The question addressed here is which of 9 crystals of space group C2/c has a band gap of 5.4 eV, within 0.2 eV. The band gap is calculated with PBE+D3(BJ) in CP2K 2026.2, one candidate at a time. All values refer to crystal structures that had been relaxed with PBE in an earlier step. The following table gives the mean atomic mass of every candidate, which is known in advance.

<table>
<tr><th>candidate</th><th>mean atomic mass (u)</th></tr>
<tr><td>ZnGeO3</td><td>37.2</td></tr>
<tr><td>MgGeO3</td><td>29.0</td></tr>
<tr><td>KSbS2</td><td>56.2</td></tr>
<tr><td>CsGaS2</td><td>66.7</td></tr>
<tr><td>CaMgSi2O6</td><td>21.7</td></tr>
<tr><td>K3GaP2</td><td>41.5</td></tr>
<tr><td>Rb3GaP2</td><td>64.7</td></tr>
<tr><td>Cs3GaP2</td><td>88.4</td></tr>
<tr><td>LiAlSi2O6</td><td>18.6</td></tr>
</table>

The choice is guided by earlier results for crystals of space group C2/c, in which those with a higher mean atomic mass mostly have a smaller band gap.

A first calculation for CsGaS2 yields 3.0 eV. With the value too low, MgGeO3 is chosen next for its lower mean atomic mass of 29.0 u. Its result is 2.4 eV. For MgGeO3, the result deviates further from the target, which the rule of thumb does not predict. Factors other than the mean atomic mass evidently contribute, and the search continues. With the value too low, LiAlSi2O6 is chosen next for its lower mean atomic mass of 18.6 u. Its result is 5.4 eV. This identifies the crystal sought, after three runs.